Finding the biaxial strain in the (0001) plane that gives TlBiS2 (R-3m) the wanted volume per atom

At which biaxial strain in the (0001) plane does the volume per atom of TlBiS2 (R-3m) reach 27.92 Å³, within 0.03 Å³? I answer this question with PBE calculations in CP2K. The settings at which I am able to carry out runs are -0.75, 0, +0.75 and +1.5 %.

I start with a run at +0.75 % and obtain 28.34 Å³. My result is too high at this point. Since stretching a crystal usually gives it more volume, the next setting should be 0 %. It gives 28.12 Å³. From the last two runs, a straight line suggests about -0.68 %. I take -0.75 %, the nearest available setting, which gives 27.90 Å³. This result lies within the tolerance of the target value, so no further run is needed.

The following table gives all of these runs in the order in which I made them.

| strain (%) | volume per atom (Å³) |
|---|---|
| 0.75 | 28.34 |
| 0 | 28.12 |
| -0.75 | 27.90 |